**Selecting from crystals that contain silicon by effective hole mass**

To find an effective hole mass of 0.572 mₑ within 0.060 mₑ among 13 crystals that contain silicon, candidates are calculated one at a time with r2SCAN+rVV10 in VASP. All crystal structures were relaxed beforehand with PBEsol.

The table lists the band gap of each candidate from previous calculations.

| candidate | band gap (eV) |
|---|---|
| Al2SiO5 (Pnnm) | 5.444 |
| ZrSiO4 (P2_12_12) | 3.632 |
| ZrSiC2 (R3m) | 1.240 |
| Cd2SiGeN4 (P2_1) | 1.774 |
| TiSi2N4 (R3m) | 1.991 |
| ScInSi2O7 (C2) | 4.241 |
| Fe2Si3 (P-4c2) | 0.327 |
| Hf2TiSiO8 (Imm2) | 2.709 |
| Si2GeN4 (R3m) | 3.085 |
| Zr3Si3N8 (R3) | 2.894 |
| Si2GeSnO8 (Pmmm) | 3.081 |
| Ti2SiGeN4O2 (P1) | 2.839 |
| Si2SnPbO8 (Pmmm) | 1.426 |

For crystals that contain silicon, earlier results indicate that the effective hole mass is mostly larger where the band gap is larger. This guides the choice.

The first candidate, Al2SiO5, gives 3.140 mₑ. Being too high, the result calls for a smaller band gap. ZrSiC2, with 1.240 eV, gives 0.804 mₑ. A straight line through the last two points gives a band gap of about 0.822 eV. We take Fe2Si3, whose band gap of 0.327 eV is nearest among those left, and obtain 0.532 mₑ. It is thus the crystal sought, identified after three runs.